Finding the strain along [001] under uniaxial stress that gives CdO (rock salt) the right mean nearest-neighbour distance

Calculations with vdW-DF3-opt2 in Quantum ESPRESSO 7.5 are used to track down the strain along [001] under uniaxial stress at which the mean nearest-neighbour distance of CdO (rock salt) comes to 2.336 Å, allowing a margin of 0.005 Å. Runs are available at -4.5, -3, -1.5 and 0 % and at no other settings.

A first calculation at 0 % yields 2.368 Å. It is known that stretching a crystal usually moves its atoms apart. Since the value found so far is too high, the search shifts accordingly to -3 %, where the result is 2.297 Å. A straight line through the last two runs reaches the target at about -1.4 %. The nearest available setting is -1.5 %, which gives 2.333 Å. That falls inside the tolerance, which brings the search to a close.